Setting the transverse strain of LaAlO3 (cubic perovskite) by adjusting the strain along [111] under uniaxial stress

Using GPAW 26.7.0 at the r2SCAN level, I search for the strain along [111] under uniaxial stress that brings the transverse strain of LaAlO3 (cubic perovskite) to 0.144 %, with a tolerance of 0.030 %. I could only run calculations at -1.6, -0.8, +0.8 and +1.6 %, so the answer is restricted to these settings.

A first calculation at +0.8 % results in -0.147 %. At this point my result was too low. It is known that a crystal that is stretched in one direction usually shrinks across it, so the next setting I chose was -0.8 %, and it yielded 0.151 %.

The result agrees with 0.144 % within the tolerance, which concluded the search. In total I made two runs. I estimate by interpolation between the runs that 0.144 % exactly is reached at about -0.762 %.